Here the candidates are 11 crystals that contain zirconium, and the target is a volume per atom of 24.655 Å³ within 0.300 Å³. We compute it with SevenNet-l3i5 in SevenNet for one crystal at a time.

As a guide we use the mean atomic mass, known for all candidates and listed below.

\begin{tabular}{lrr}
\hline
candidate & structure & mean atomic mass (u) \\
\hline
ZrHf2SnSe8 & R3m & 99.89 \\
ZrTiSn2O6 & P4mm & 47.25 \\
SrLiZrNbO6 & F-43m & 37.47 \\
ZrTi2MoO8 & C222 & 34.24 \\
ZrSi2 & Fddd & 49.13 \\
Zr4Ti4CdAg3 & I4mm & 82.70 \\
ZrTiN2 & P-3m1 & 41.78 \\
ZrHfAl4C5 & R3m & 39.79 \\
BaSrZrNbO6 & F-43m & 50.51 \\
ZrTaNb2N4 & P3m1 & 64.25 \\
Zr3SnO8 & C2/m & 43.36 \\
\hline
\end{tabular}

Earlier results for crystals that contain zirconium show that those with a higher mean atomic mass mostly have a larger volume per atom. We use this to decide which candidate to try next. Our first candidate, ZrTiN2, gives 11.421 Å³. The result is below target, so ZrHf2SnSe8, with a higher mean atomic mass of 99.89 u, is next. It gives 24.642 Å³. The answer is ZrHf2SnSe8: its result, 24.642 Å³, meets the target. In total, two runs were needed.